## Finding the biaxial strain in the (100) plane that gives Al3B4PN6 (Imm2) a chosen volume per atom

The target is a volume per atom of 8.737 Å³ for Al3B4PN6 (Imm2), within 0.020 Å³, and the variable to adjust is the biaxial strain in the (100) plane. Each run was a calculation with MACE-MPA-0 in MACE. For this part of the report, the only settings that could be modelled were 0, +1, +2 and +3 %.

A first run was made at 0 %, and the result is 8.616 Å³. It is known that stretching a crystal usually gives it more volume. As the result up to this point was too low, this pointed towards +2 %, which gave 8.875 Å³. A linear estimate based on the last two runs gives about +0.9 %. The nearest available setting is +1 %, and there the result is 8.745 Å³. This is close enough to 8.737 Å³ to meet the tolerance, and so the search ended.